# Searching point defects in crystals that contain oxygen for a target change in volume per atom

One at a time, 11 point defects in crystals that contain oxygen are calculated with PBEsol in Quantum ESPRESSO 7.5 until one gives a change in volume per atom of −0.86 % within 0.20 %. From earlier calculations, the distance to the site's neighbours of every candidate is already known and is given in the following table.

```
candidate  crystal structure                      defect  mean distance to neighbours (Å)
VMnCuO4                 Cmcm  Hf-doped, cell of 28 atoms                            1.956
AlBO3                   R-3c  Pb-doped, cell of 40 atoms                            2.254
ScGa2InO6                 R3                    12.5% Zn                            2.088
InGaZnO4                 R3m  Al-doped, cell of 28 atoms                            1.826
VAgSeO                  Pmm2                       25% N                            1.824
NaLiTa2O6                 R3  Mo-doped, cell of 40 atoms                            1.943
Ag5Pb2O6               P-31m  Sb-doped, cell of 26 atoms                            2.025
V2AlO4                  Imma  Ti-doped, cell of 28 atoms                            2.048
Ba2YCu3O6             P4/mmm                     16.7% C                            1.863
GeSn3O8                 Pmmm  Bi-doped, cell of 24 atoms                            2.173
Ta3SbO10                Pmm2                       10% F                            1.960
```

Among point defects in crystals that contain oxygen, a larger distance to the site's neighbours has mostly gone with a larger change in volume per atom in earlier results. The choice of candidates follows this trend.

1. We begin with Al-doped InGaZnO4, obtaining 0.20 %.
2. A smaller distance to the site's neighbours is needed, and VAgSeO with 25% N (1.824 Å) is calculated next, returning −0.74 %.

This identifies the crystal sought, which concludes the search.